# Finding the thickness of a film with (11-20) faces that gives MgZnO2 (P3m1) the wanted electron affinity

I searched for the thickness of a film with (11-20) faces that gave MgZnO2 (P3m1) an electron affinity of 3.824 eV within 0.010 eV, calculating each setting with PBE in GPAW 26.7.0 with local orbitals. I was limited to runs at 4.9, 6.6, 8.2 and 9.9 Å, so no intermediate settings were tried.

The starting point was 6.6 Å, and the run there gave 3.704 eV. The result fell short of the target, and I did not yet know which way to go, so I ran 9.9 Å next to find out. It gave 3.825 eV. The result was within the tolerance, which ended the search after two runs.